Search among crystals that contain lead for a given mean nearest-neighbour distance

Target: a mean nearest-neighbour distance of 3.0534 Å, within 0.0400 Å, among 9 crystals that contain lead. Each candidate is calculated in turn with SevenNet-0 in SevenNet.

The candidates, with their known mean atomic mass:

```
candidate    structure  mean atomic mass (u)
GePb3Te4        P4/mmm                 150.6
Zn6SnPbO2        Fm-3m                  75.0
Mn4Co8PbSb3      Pm-3m                  79.0
Sr2SnPbO6        Fm-3m                  59.7
K2CuPbBr6        Fm-3m                  82.8
ZrRuPb2O6         Pmm2                  70.3
CdPb3Te2S2        Cmm2                 131.7
SrRu2PbO6        I-42m                  59.3
ZrTiPb2O6         P4mm                  64.9
```

In crystals that contain lead, earlier results link a higher mean atomic mass mostly to a larger mean nearest-neighbour distance. This trend guides which candidate comes next. The first candidate is Mn4Co8PbSb3, with a mean nearest-neighbour distance of 2.5808 Å. Since the value falls short of the target, CdPb3Te2S2 follows, with a higher mean atomic mass (131.7 u) and a result of 2.9045 Å. This is too low, so a crystal with a higher mean atomic mass is next: GePb3Te4, at 150.6 u. It gives 3.1606 Å. After three runs, the search ends without a match. The results so far and the rule guiding the search place the wanted mean atomic mass between 131.7 u and 150.6 u, and no untried candidate falls in that range. The closest result was that of GePb3Te4, at 3.1606 Å.